Search over strain along [001] under uniaxial stress for CaS (rock salt), target band gap 4.613 eV within 0.006 eV, using GLLB-SC in GPAW 26.7.0. The input structures are PBEsol relaxed structures. Runs are possible only at -1.2, 0, +1.2 and +2.4 %.

The first setting, 0 %, gives 4.547 eV. The result is too low. To find the direction, a run at -1.2 % follows: 4.488 eV. A straight line through the last two results points to about +1.3 %. +1.2 % is the nearest setting and gives 4.579 eV. By a linear estimate the target lies at about +2.1 %. Next run at +2.4 %, the nearest setting: 4.612 eV. The target of 4.613 eV is met within tolerance, so the search stops here.